Using MACE-MPA-0 in MACE, we calculate the elastic constant C44 of 12 crystals that contain nitrogen one at a time until we find one that reaches 141.3 GPa within 5.0 GPa.

Earlier calculations provide the formation energy for each of the candidates, and we collect these values in the table that follows.

<table>
<tr><th>candidate</th><th>structure</th><th>formation energy (eV/atom)</th></tr>
<tr><td>Hf3Si3N8</td><td>R3</td><td>−1.183</td></tr>
<tr><td>LuSc3AlN5</td><td>R3m</td><td>−1.753</td></tr>
<tr><td>ZrHfN2</td><td>P4/nmm</td><td>−1.782</td></tr>
<tr><td>In4SbP2N</td><td>R3m</td><td>0.044</td></tr>
<tr><td>Cr3InN</td><td>Pm-3m</td><td>−0.099</td></tr>
<tr><td>HfTa2Nb2N5</td><td>I4mm</td><td>−1.157</td></tr>
<tr><td>Al2Ga6As7N</td><td>P3m1</td><td>−0.318</td></tr>
<tr><td>V2N</td><td>rutile</td><td>−0.977</td></tr>
<tr><td>Si3N4</td><td>P6_3/m</td><td>−1.169</td></tr>
<tr><td>Sc4AlN5</td><td>R-3m</td><td>−1.784</td></tr>
<tr><td>Ti5CN4</td><td>I4/m</td><td>−1.638</td></tr>
<tr><td>Zr4Ti2NbN7</td><td>R-3m</td><td>−1.617</td></tr>
</table>

Among crystals that contain nitrogen, a higher formation energy has mostly gone together with a lower elastic constant C44 in earlier results. We use this trend to decide which candidate to try next.

1. Beginning with Al2Ga6As7N, we find an elastic constant C44 of 28.4 GPa.
2. Since the value is too low, the search turns to a lower formation energy, choosing ZrHfN2 (−1.782 eV/atom). It gives 103.5 GPa.
3. To raise the result, a candidate with a lower formation energy is selected: Sc4AlN5 (−1.784 eV/atom), giving 141.1 GPa.

That falls within the tolerance, so the search ends here with this crystal after three runs.